Crystals that contain arsenic: crystal with a given minimum direct gap

Task: among 10 crystals that contain arsenic, find one with a minimum direct gap of 1.647 eV (tolerance 0.060 eV). Method: LDA, in CP2K, one candidate per run. Mean nearest-neighbour distance of the candidates, from earlier calculations:

```
candidate   structure  mean nearest-neighbour distance (Å)
B4AsP3            R3m                                 1.95
SbAsTe2Se         R3m                                 2.87
Mg3As2          Pn-3m                                 2.66
SbAsTeSe2         R3m                                 2.77
Ga7SbAs6        I-4m2                                 2.45
In3AsP2          Imm2                                 2.54
Al3BAs4           R3m                                 2.29
CaInAsO        P6_3mc                                 2.27
B4SbAsP2           Cm                                 1.99
MgGeAsP    I2_12_12_1                                 2.40
```

Trend for crystals that contain arsenic from earlier results: larger mean nearest-neighbour distance, mostly smaller minimum direct gap. The candidates are chosen accordingly. The first candidate is CaInAsO. Its minimum direct gap: 0.769 eV. Too low. Next candidate, smaller in mean nearest-neighbour distance: B4AsP3 (1.95 Å), with 2.752 eV. Too high. Next candidate, larger in mean nearest-neighbour distance: B4SbAsP2 (1.99 Å), with 1.053 eV. The search stops here with no crystal found for the target of 1.647 eV. By the rule of the search and the results so far, the mean nearest-neighbour distance must lie between 1.95 Å and 1.99 Å, but every untried candidate lies outside this range. The closest result was that of B4SbAsP2, 1.053 eV. Total: three runs.